### Locating the biaxial strain in the (0001) plane at which HfVCN (R3m) reached the desired mean nearest-neighbour distance

The question was at which biaxial strain in the (0001) plane the mean nearest-neighbour distance of HfVCN (R3m) would reach 2.1274 Å, within 0.0010 Å. Calculations with PBEsol in Quantum ESPRESSO were used to answer it. Only the settings -1.5, -1, -0.5 and 0 % were open to calculation.

A first run was made at −1.5 %. It gave 2.1200 Å.

The value obtained so far was too low. Since stretching a crystal usually moves its atoms apart, the next run used −1 %, which gave 2.1254 Å.

The last step had gone the right way but not far enough, so the next run went further, to −0.5 %, and gave 2.1309 Å.

Neither of the neighbouring settings −1 % and −0.5 % gave a result within the tolerance, although the target of 2.1274 Å lay between them. Of the two, −1 % was closer, with 2.1254 Å. By a straight line between the results, the target corresponded to about −0.82 %.